The question was which of 10 crystals of space group Amm2 that contain carbon would give a density of states near the Fermi level of 0.17 states/eV per atom, with a tolerance of 0.02 states/eV per atom. Candidates were calculated one after the other with PBEsol in VASP 6.6.1.

The volume per atom of each candidate was already known from earlier calculations and is listed below.

\begin{tabular}{lr}
\hline
candidate & volume per atom (Å³) \\
\hline
FeCuBC & 8.1 \\
RbB3C5 & 14.9 \\
Ge3Sn4C & 25.1 \\
LaNiC2 & 13.5 \\
CoCuBC & 8.1 \\
Al2W2BC & 11.4 \\
VW2CN2 & 9.7 \\
RbAl3C5 & 21.1 \\
RbGa3C5 & 22.5 \\
TaNb2C3 & 11.3 \\
\hline
\end{tabular}

We used a trend seen in earlier results for crystals of space group Amm2 that contain carbon: a larger volume per atom mostly went with a lower density of states near the Fermi level.

TaNb2C3 was taken first, and its density of states near the Fermi level came out at 0.80 states/eV per atom. With the result too high, we chose RbGa3C5, whose volume per atom of 22.5 Å³ was larger. Its calculation gave 0.33 states/eV per atom. The result was above the target, and we moved to a larger volume per atom with Ge3Sn4C (25.1 Å³), which gave 0.18 states/eV per atom. This crystal met the requirement, and no further candidates were checked.